Among 11 crystals of space group Pa-3, a crystal with a maximum zone-centre phonon frequency without LO shift within 20.00 cm⁻¹ of 467.76 cm⁻¹ is sought. Each candidate is calculated in turn with MACE-MPA-0, using MACE. The mean atomic mass of each candidate is already known and is listed below.

| candidate | mean atomic mass (u) |
|---|---|
| PdSb2 | 117 |
| NiAs2 | 70 |
| PtAs2 | 115 |
| HgSe2 | 120 |
| MoP2 | 53 |
| FeS2 | 40 |
| HgO2 | 78 |
| PtSb2 | 146 |
| HgS2 | 88 |
| HfS2O6 | 38 |
| FeSe2 | 71 |

Since earlier results for crystals of space group Pa-3 mostly pair a higher mean atomic mass with a lower maximum zone-centre phonon frequency without LO shift, the candidates are chosen accordingly.

The search begins with HgSe2. Its maximum zone-centre phonon frequency without LO shift is 237.19 cm⁻¹. Being below the target, this calls for a lower mean atomic mass. HgS2, at 88 u, gives 467.29 cm⁻¹. The crystal matches the target value 467.76 cm⁻¹ within the tolerance, which ends the search.